At which biaxial strain in the (11-20) plane does the strain normal to the plane of GaFeO3 (R32) reach -1.2 %, within 0.2 %? Calculations with PBE in VASP should answer this. Keep in mind that runs are restricted to -2.4, -1.2, +1.2 and +2.4 %.

The search begins at -2.4 %, with a result of 2.1 %. We are too high at the moment. Since a crystal that is stretched in a plane usually gets thinner across it, -1.2 % is the sensible next step. It comes out at 1.1 %. A linear estimate from the last two points puts the target near +1.6 %. We run the closest available setting, +1.2 %, and get -1.1 %. Good enough. The search is finished.